Question: which of the 10 crystals that contain germanium has an elastic constant C12 of 40.8 GPa, within 3.0 GPa? The elastic constant C12 is calculated with optB88-vdW in CP2K 2026.2, one candidate at a time.

Earlier calculations give the following values of volume per atom for the candidates.

| candidate | volume per atom (Å³) |
|---|---|
| Ge3I4Br2 (P-3m1) | 35.24 |
| GeSnN2 (R-3m) | 13.67 |
| GeIBr (P3m1) | 33.47 |
| Ge3N4 (Fd-3m) | 10.42 |
| Ge3Sb4 (Fd-3m) | 30.66 |
| GeSn2Te2Se (P-3m1) | 30.55 |
| GeSeS (P3m1) | 22.06 |
| Y2Ge2Te5 (P-3m1) | 32.15 |
| ZrGeN2 (R-3m) | 13.35 |
| SiGe (R-3m) | 22.10 |

Trend for crystals that contain germanium from earlier results: larger volume per atom, mostly lower elastic constant C12. The candidates are chosen accordingly. For GeIBr, the first candidate, the elastic constant C12 is 12.8 GPa. Below the target, so the choice moves to a smaller volume per atom. GeSn2Te2Se (30.55 Å³) gives 18.3 GPa. Too low, so a crystal with a smaller volume per atom is next: SiGe, with volume per atom 22.10 Å³. It gives 35.0 GPa. The linear estimate for the volume per atom is about 19.17 Å³, and of the remaining candidates GeSeS comes nearest, with 22.06 Å³. It gives 40.9 GPa. The target is 40.8 GPa, and this crystal meets it. Total: four runs.